### Crystals of space group Cm: search by formation energy

Among 10 crystals of space group Cm, one with a formation energy of −0.78 eV/atom (tolerance 0.05 eV/atom) is wanted. Candidates are calculated singly with PBE+D3(BJ) in the unnamed code.

Previous calculations provide the mean nearest-neighbour distance of every candidate, as listed below.

| candidate | mean nearest-neighbour distance (Å) |
|---|---|
| In2TeSe | 2.7150 |
| NaTi2HO5 | 1.7138 |
| TaNbWS6 | 2.4348 |
| Al2GaIn3Se6 | 2.5641 |
| Hf4Se3S5 | 2.5697 |
| Hf4PtSe2S8 | 2.5113 |
| TiWSnSe6 | 2.5686 |
| WSnTe2S2 | 2.6120 |
| Mo4Te3Se2S3 | 2.4966 |
| GaSb3Te2Se4 | 2.7911 |

The choice of candidate follows a trend seen in earlier results for crystals of space group Cm: a larger mean nearest-neighbour distance mostly comes with a higher formation energy.

For TiWSnSe6, the first candidate, the calculated formation energy is −0.57 eV/atom.

Since the value is too high, we choose Mo4Te3Se2S3, whose mean nearest-neighbour distance is smaller at 2.4966 Å. The result is −0.64 eV/atom.

A straight line through the two latest results suggests a mean nearest-neighbour distance of about 2.3526 Å. The next run is for TaNbWS6, at 2.4348 Å, and gives −1.11 eV/atom.

The search was aimed at −0.78 eV/atom and is now closed without a result. Going by the results and the rule used to pick candidates, the mean nearest-neighbour distance should lie between 2.4348 Å and 2.4966 Å. No untried candidate sits in that interval. The best approach came from Mo4Te3Se2S3, with −0.64 eV/atom.